Finding the share of P replaced by As that gives MgP4 (P2_1/c) a target density

The target is a density of 3.387 g/cm³ for MgP4 (P2_1/c), within 0.200 g/cm³. We calculate with PBEsol in VASP 6.6.1 to locate the share of P replaced by As that gives it. Runs are available at 0, 12.5, 50, 75 and 100 % and at no other setting.

The search begins at 75 %, which gives 4.204 g/cm³. The value lies above the target. With only one run, the direction is unclear, so a second run at 100 % follows and gives 4.673 g/cm³. The last step goes the wrong way, so we try 50 %, on the other side. It gives 3.690 g/cm³. Since the last step goes the right way but stops short, we move on to 0 % and get 2.550 g/cm³. The target lies between the results at 0 % and 50 %, so we run at 12.5 %, between them. It gives 2.858 g/cm³. Settings 12.5 % and 50 % are neighbours, and their results enclose the target of 3.387 g/cm³. Neither result lies within the tolerance, so the search stops without a match. The nearest result belongs to 50 % (3.690 g/cm³), and a straight line between the two reaches 3.387 g/cm³ at roughly 36 %.